The task is to find a crystal with a Young's modulus of 338 GPa among 11 crystals that contain scandium. A result within 10 GPa counts. We run PET-OMat-S in UPET, one candidate at a time.

Earlier calculations give the volume per atom of each candidate. They are listed below.

| candidate | structure | volume per atom (Å³) |
|---|---|---|
| Sc2AlN3 | Imm2 | 13.2 |
| ScRu | CsCl type | 16.6 |
| Y2Sc3N5 | I4/mmm | 12.9 |
| LiScTe2 | R-3m | 26.2 |
| ScAlCdAg | F-43m | 19.2 |
| Sc4AlInFe2 | Pmmm | 18.1 |
| Sc4Au4Ge3Sn | P-43m | 21.3 |
| ScNbNi2 | Pm | 15.4 |
| Sc5C3N | P6_3mc | 15.7 |
| YSc7N8 | P2/m | 11.9 |
| ScTe | rock salt | 25.6 |

For crystals that contain scandium, past results show a trend. When the volume per atom is larger, the Young's modulus is mostly lower. We let this guide the search.

The first candidate is ScAlCdAg. Its Young's modulus comes out at 65 GPa.

To bring the value up, the next candidate has a smaller volume per atom: YSc7N8 (11.9 Å³). The result is 342 GPa.

We have found the crystal we were looking for. The search is over.